Screening crystals of space group C222 for a given minimum direct gap

The goal is a crystal with a minimum direct gap of 5.711 eV. A deviation of up to 0.200 eV is accepted. There are 11 crystals of space group C222 to choose from. We calculate them one by one with r2SCAN in VASP 6.6.1. All structures were first relaxed with PBE. The calculations here used those structures.

The mean atomic mass of each candidate is already known. The table lists it.

```
candidate	mean atomic mass (u)
Si2CO6	18
Sn2CO6	38
Cr2MoGe6	71
HfTi3O8	38
Hf2GeO6	58
HfTi2O6	41
ZrSi2O6	27
Ti2CO6	23
HfSi4Ge6Sn	70
ZrHfSi2O8	38
Ge2CO6	28
```

Earlier work on crystals of space group C222 shows a trend. A higher mean atomic mass mostly comes with a smaller minimum direct gap. The next candidate is chosen with this in mind.

We start with Hf2GeO6. The calculated minimum direct gap is 4.909 eV.

The value falls short of the target. A lower mean atomic mass is called for. HfTi2O6 has 41 u and gives 4.199 eV.

HfTi2O6 does not follow the rule of thumb. Its result is further from the target. Other factors besides the mean atomic mass must matter. We go on. Since the result is too low, ZrSi2O6 comes next. Its mean atomic mass of 27 u is lower. The calculation gives 5.765 eV.

This crystal meets the target of 5.711 eV. No more candidates need testing.